The pressure at which the minimum direct gap of HgI (I4/mmm) reaches 2.506 eV, within 0.010 eV, was determined by calculations with HSE06+D3 in VASP 6.6.1. The settings at which runs are possible are limited to 0, 0.5, 1 and 2 GPa.

The first run, at 0 GPa, gave 2.760 eV. Since the first run already used an extreme setting and its value came out too high, the search could only continue in one direction. The next run was made at 0.5 GPa, which gave 2.671 eV. By a linear estimate through the last two runs, about 1.43 GPa would be needed. At 1 GPa, the nearest setting available, 2.600 eV was obtained. A straight line through the last two results gives about 1.66 GPa for the target. The nearest available setting is 2 GPa, which gave 2.500 eV. The target of 2.506 eV is met within the tolerance, so no further runs were needed.